This search looks for the strain along [0001] under uniaxial stress that brings the mean nearest-neighbour distance of AlAg (R-3m) to 2.8367 Å within 0.0020 Å. All runs use PBE in CP2K. Runs are possible only at the following settings: 0, +0.8, +1.6 and +2.4 %.

The search begins at 0 %, which gives 2.8124 Å.
The value so far is too low. Because stretching a crystal usually moves its atoms apart, the next run uses +0.8 %, which gives 2.8242 Å.
Using a straight line through the two latest results gives about +1.65 %, and the run at +1.6 %, the nearest setting, gives 2.8361 Å.
That is close enough to 2.8367 Å, and the search stops after three runs.